# Searching crystals of the CdI2 type for a target minimum optical phonon frequency

Which of 12 crystals of the CdI2 type has a minimum optical phonon frequency of 252 cm⁻¹, within 6 cm⁻¹? The minimum optical phonon frequency is calculated for one candidate at a time with vdW-DF-C09 in SIESTA. The table below gives the known mean atomic mass of every candidate.

```
candidate  mean atomic mass (u)
Cu2Rh                      76.7
VTe2                      102.0
PtSe2                     117.7
SiTe2                      94.4
GeSe2                      76.9
Cu2Ir                     106.4
TaS2                       81.7
NbTe2                     116.0
TiSe2                      68.6
VS2                        38.4
SnSe2                      92.2
NbS2                       52.3
```

Earlier results for crystals of the CdI2 type show that those with a higher mean atomic mass mostly have a lower minimum optical phonon frequency. This guides the choice among the candidates.

First comes PtSe2, whose minimum optical phonon frequency is 166 cm⁻¹.

The last value is too low. A lower mean atomic mass points to TaS2, at 81.7 u, which gives 222 cm⁻¹.

The last two results, joined by a straight line, reach the target at a mean atomic mass of about 62.4 u. Next comes TiSe2, the closest left at 68.6 u, which gives 142 cm⁻¹.

For TiSe2 the value went the wrong way, although the rule of thumb suggested otherwise. The mean atomic mass alone does not decide the outcome. To raise the result, we choose VS2, whose mean atomic mass of 38.4 u is lower. The calculation gives 253 cm⁻¹.

The search stops here, since this crystal meets the requirement. It took four runs.